Using r2SCAN in the unnamed plane-wave code, I searched for the pressure at which Os (hcp) has a change in volume per atom of -0.89 %, within 0.07 %. Only the settings 1.5, 3, 4.5 and 6 GPa are open to calculation here.

I started at 3 GPa, which gives -0.69 %. This is above the target. To learn which way to go, I made a second run at 6 GPa and obtained -1.35 %. Drawing a straight line through the last two points puts the target at about 3.9 GPa. At 4.5 GPa, the closest available setting, the result is -1.02 %. Neither 3 GPa nor 4.5 GPa gives a result within the tolerance, although -0.89 % lies between the two, and no setting lies between them. I report 4.5 GPa as the closest, at -1.02 %. A straight line through both results meets -0.89 % at about 3.9 GPa.